## Selecting crystals that contain indium by formation energy

The search looks among 11 crystals that contain indium for one with a formation energy of -2.4961 eV/atom ± 0.1000 eV/atom. Candidates are calculated one by one with LDA in VASP 6.6.1.

Earlier calculations already provide the mean nearest-neighbour distance for each candidate. These values are:

```
candidate            mean nearest-neighbour distance (Å)
YInN2 (R-3m)                                        2.35
InCoTeSe (P3m1)                                     2.58
InAgSn (Cm)                                         2.81
InAuSb2 (R3m)                                       2.68
GaInO3 (R32)                                        2.01
Al2In2SbAs3 (Pmm2)                                  2.53
Ga2InN3 (P-3m1)                                     2.15
AlGa2InO6 (R3)                                      1.92
In2Si3O9 (P6_3/mcm)                                 1.70
Ga2In4As3P3 (Cm)                                    2.47
CsInF3 (Fm-3m)                                      2.35
```

Earlier results for crystals that contain indium show that those with a larger mean nearest-neighbour distance mostly have a higher formation energy. This guides the choice of candidates. The first candidate is Ga2In4As3P3, with a formation energy of -0.2362 eV/atom. That is too high, so a crystal with a smaller mean nearest-neighbour distance comes next: In2Si3O9, with a mean nearest-neighbour distance of 1.70 Å. It gives -2.6473 eV/atom. Since the value is below the target, the next candidate has a larger mean nearest-neighbour distance: AlGa2InO6 at 1.92 Å, giving -2.4500 eV/atom. With this result the crystal in question is found, after three runs.